At which pressure does the lattice parameter c of V3GeN (Cmcm) come to 7.741 Å, within a tolerance of 0.004 Å? Calculations with PET-MAD-S 1.6, carried out in UPET, are used to answer this. Runs were possible at 0, 2.5, 5, 7.5 and 10 GPa only, and the discussion below is confined to these settings.

The search begins at 0 GPa, where the result is 7.766 Å. At 2.5 GPa, the calculation gives 7.743 Å. This setting was selected because the preceding value was too high and because pressure usually shortens the lattice parameters. The deviation from the target is within the tolerance. The search is accordingly complete after two runs.